**Finding the biaxial strain in the (001) plane that gives Al3Ni5 (Cmmm) a target volume per atom**

Target: a volume per atom of 11.024 Å³ for Al3Ni5 (Cmmm), within 0.030 Å³. The biaxial strain in the (001) plane is varied. Runs use PBEsol in VASP. Runs are available only at -3, -2, -1 and 0 %.

The first run is at -2 %. It gives 11.069 Å³. The value is too high, and stretching a crystal usually gives it more volume. So -3 % comes next. It gives 10.944 Å³. Settings -3 % and -2 % bracket the target of 11.024 Å³. Both miss the tolerance. -2 % comes closest, with 11.069 Å³. The target would be reached at about -2.4 % on a straight line between them.